The share of Na replaced by Li at which NaCl (rock salt) attains a chosen volume per atom

Here the question is at which share of Na replaced by Li the volume per atom of NaCl (rock salt) comes to 20.699 Å³ (within 0.200 Å³). Calculations with r2SCAN in VASP 6.6.1 provide the answer. Runs are available at 0, 25, 50 and 75 % and at no other settings.

The first run, at 0 %, gives 21.907 Å³. Because the first run was already at a limit of the range and came out too high, the remaining choices all fall on one side. 50 % was next in line and produced 19.552 Å³. The linear estimate based on the last two runs is about 26 %. Running at 25 %, the nearest setting on offer, gives 20.643 Å³. This is within the tolerance of the target value, so the search ends here after three runs.